Below, the strain along [0001] under uniaxial stress is varied for Y2C (R-3m) until its volume per atom lies within 0.05 Å³ of 23.04 Å³. The calculations were done in VASP 6.6.1 with PBE. Keep in mind that runs exist for -3, -1.5, 0, +1.5 and +3 % only.

At −3 %, the first run gives 22.50 Å³. Given that the value is too low and that stretching a crystal usually gives it more volume, the appropriate next setting is 0 %. It yields 23.02 Å³. This meets the target within the tolerance. In total the search took two runs.